The aim is the share of Se replaced by Te at which Mo4Se3S5 (Pm) has a density of 6.44 g/cm³ (tolerance 0.02 g/cm³). Runs were done with LDA in CP2K 2026.2. There are no runs outside 0, 33.3, 66.7 and 100 %, so intermediate settings cannot be checked.

A first run at 0 % yields 6.02 g/cm³. Result of the first run is too low, and it was taken at the outermost setting. The search therefore continues on the only side left, with 66.7 %, giving 6.33 g/cm³. A straight-line estimate through the last two runs gives about 90 %. Running the nearest setting, 100 %, yields 6.44 g/cm³. The target was 6.44 g/cm³, and this result is within the tolerance, which ends the search.

Each run mentioned above is listed below, in the order it was performed.

| share replaced (%) | density (g/cm³) |
|---|---|
| 0 | 6.02 |
| 66.7 | 6.33 |
| 100 | 6.44 |